## A target minimum direct gap among crystals that contain zinc

The search covers 11 crystals that contain zinc. For each candidate, VASP calculates the minimum direct gap with rMGGAC. The target is 2.22 eV, with a tolerance of 0.08 eV. The crystal structures were relaxed beforehand with r2SCAN. For all candidates, the mean atomic mass is known in advance. It is listed in the following table.

| candidate | structure | mean atomic mass (u) |
|---|---|---|
| CsZnSb | P-6m2 | 106.68 |
| Mg3ZnSe4 | P-43m | 56.77 |
| ZnGeO3 | R-3 | 37.20 |
| ZnSe | NiAs type | 72.18 |
| CsZnAs | P-6m2 | 91.07 |
| Mg3ZnO4 | P-43m | 25.29 |
| ZnSe | zinc blende | 72.18 |
| Mg3Zn2O5 | Immm | 28.37 |
| Zn2TeS | R3m | 72.60 |
| ZnAu2GeTe2Se2 | P1 | 118.14 |
| ZnSe | wurtzite | 72.18 |

For crystals that contain zinc, earlier results show a trend. Where the mean atomic mass is higher, the minimum direct gap is mostly smaller. The choice of candidates follows this trend.

The search starts with CsZnAs. The result is 1.44 eV. This result is too low. The next candidate therefore has a lower mean atomic mass. It is ZnSe (NiAs type), with a mean atomic mass of 72.18 u. Its result is 2.21 eV. This crystal meets the tolerance. The search among candidates is complete.